Task for MgI2 (CdI2 type): tune the shear strain between [1-100] and [11-20] until the band gap hits 4.30 eV, within 0.01 eV. All runs use HSE06@PBE in GPAW. The structures come from an earlier relaxation with PBE+D3(BJ), a different method from the one used here. The only settings we can calculate are 0, +1.12, +2.25 and +3.38 %.

At +1.12 % the calculation returns 4.40 eV. Above target, direction unknown. Second run at 0 %: 4.44 eV. Drawing a straight line through the last two points puts the target near +3.9 %. At +3.38 %, the nearest option, we obtain 4.29 eV. The value is close enough to 4.30 eV, so the search closes after three runs.

Here are the runs from this entry, in the order they ran.

| strain (%) | band gap (eV) |
|---|---|
| 1.12 | 4.40 |
| 0 | 4.44 |
| 3.38 | 4.29 |